## Finding a crystal with a chosen minimum direct gap among crystals of two elements

To find which of 8 crystals of two elements has a minimum direct gap of 2.0 eV within 0.2 eV, candidates are calculated one at a time with G0W0@PBEsol in VASP 6.6.1. The geometries come from an earlier relaxation with PBE.

Already available for all candidates is the mean atomic mass, listed here:

```json
[
  {"candidate": "HgTe (P3_221)", "mean atomic mass (u)": 164},
  {"candidate": "BP (zinc blende)", "mean atomic mass (u)": 21},
  {"candidate": "ZrO2 (Pca2_1)", "mean atomic mass (u)": 41},
  {"candidate": "ZrO2 (P4_2/mnm)", "mean atomic mass (u)": 41},
  {"candidate": "GaN (zinc blende)", "mean atomic mass (u)": 42},
  {"candidate": "Li3Bi (P6_3/mmc)", "mean atomic mass (u)": 57},
  {"candidate": "GaP (wurtzite)", "mean atomic mass (u)": 50},
  {"candidate": "Li3Sb (Fm-3m)", "mean atomic mass (u)": 36}
]
```

The choice is guided by a trend seen in earlier results for crystals of two elements: those with a higher mean atomic mass mostly show a smaller minimum direct gap.

For the first candidate, ZrO2 (P4_2/mnm), the result is 5.2 eV.

Since the value is too high, the search turns to a higher mean atomic mass, choosing Li3Bi (57 u). It gives 1.4 eV.

A straight line through the last two results puts the target at a mean atomic mass of about 54 u. Among the crystals left, GaP comes nearest, at 50 u, and gives 2.0 eV.

Since the value is within the tolerance, this crystal is the answer, and no further crystals need to be checked.